Matching a required effective hole mass within crystals that contain zinc

I want to find which of the 11 crystals that contain zinc reaches an effective hole mass of 0.484 mₑ, within 0.010 mₑ. To answer this I calculate one candidate at a time with GLLB-SC in GPAW 26.7.0. I did not relax the structures in this step. They had been relaxed with PBE beforehand.

The candidates and their band gaps, taken from earlier calculations, are listed below.

```json
[
  {"candidate": "Mg3Zn2Cd3S8", "structure": "C2/m", "band gap (eV)": 1.8},
  {"candidate": "Zn6Te2Se3S", "structure": "P3m1", "band gap (eV)": 0.8},
  {"candidate": "ZnCd3Se4", "structure": "P3m1", "band gap (eV)": 1.4},
  {"candidate": "MgZnCd2Se4", "structure": "Pm", "band gap (eV)": 2.1},
  {"candidate": "CaZnCdTe3", "structure": "P3m1", "band gap (eV)": 1.5},
  {"candidate": "Zn2GeSnN4", "structure": "Pc", "band gap (eV)": 1.5},
  {"candidate": "ZnBeS2", "structure": "P3m1", "band gap (eV)": 4.9},
  {"candidate": "Zn8Te3Se3S2", "structure": "Pm", "band gap (eV)": 1.1},
  {"candidate": "MgZnO2", "structure": "R-3m", "band gap (eV)": 4.6},
  {"candidate": "Zn5PbSe6", "structure": "P3m1", "band gap (eV)": 1.8},
  {"candidate": "Mg2Zn2SeS3", "structure": "P3m1", "band gap (eV)": 3.1}
]
```

My choice follows a trend from earlier results for crystals that contain zinc: a larger band gap mostly means a larger effective hole mass.

1. For MgZnO2, the first candidate, I get 1.403 mₑ.
2. The value lies above the target, which points to a smaller band gap. The next candidate is Zn6Te2Se3S, with 0.8 eV, and it yields 0.267 mₑ.
3. The value lies below the target, which points to a larger band gap. The next candidate is Mg3Zn2Cd3S8, with 1.8 eV, and it yields 0.606 mₑ.
4. A straight line through the last two results puts the target at a band gap of about 1.4 eV. Of the remaining candidates, ZnCd3Se4 comes nearest (1.4 eV), and it gives 0.272 mₑ.
5. Below the target, so next comes CaZnCdTe3, whose band gap is larger at 1.5 eV. It gives 0.482 mₑ.

This crystal meets the criterion, so I stopped after five runs.